**Matching a wanted work function within films with (11-20) faces**

The aim is to find, among 10 films with (11-20) faces, a crystal with a work function of 3.8 eV, accepted within 0.1 eV. Each candidate is calculated separately with PBE, using Quantum ESPRESSO. For each candidate, the mean nearest-neighbour distance is already known from previous calculations and is listed below.

```
candidate	crystal structure	film	mean nearest-neighbour distance (Å)
Sc2Te2Se(11-20)	P-6m2	6.5 Å	2.72
AgAu(11-20)	WC type	7.3 Å	2.81
Sr4Ca6N5(11-20)	–	9 Å, Sr at the surface	2.33
Zn3CuAg(11-20)	P3m1	4.2 Å	2.54
NiPd(11-20)	WC type	6.8 Å	2.47
NbP(11-20)	WC type	8.3 Å	2.49
TaMoCN(11-20)	P3m1	5.9 Å	2.07
ScVC2(11-20)	R-3m	6.1 Å	1.99
TiSiN2(11-20)	R-3m	6.9 Å	1.94
CrSb(11-20)	NiAs type	8.0 Å	2.70
```

Earlier results for films with (11-20) faces show that those with a larger mean nearest-neighbour distance mostly have a larger work function. The next candidate is chosen with this in mind.

The first calculation is for Zn3CuAg(11-20). Its work function comes out as 4.0 eV. The last result exceeds the target, so NiPd(11-20) is calculated next, with a smaller mean nearest-neighbour distance of 2.47 Å. It gives 4.6 eV. Contrary to the rule of thumb, NiPd(11-20) lies further from the target than the previous candidate. This shows that the mean nearest-neighbour distance is not the only factor, and the search goes on. Since the value is too high, a candidate with a smaller mean nearest-neighbour distance is chosen next. This is TaMoCN(11-20), whose mean nearest-neighbour distance is 2.07 Å, and its result is 3.8 eV. This value matches 3.8 eV within the tolerance, so this crystal is the one that was looked for.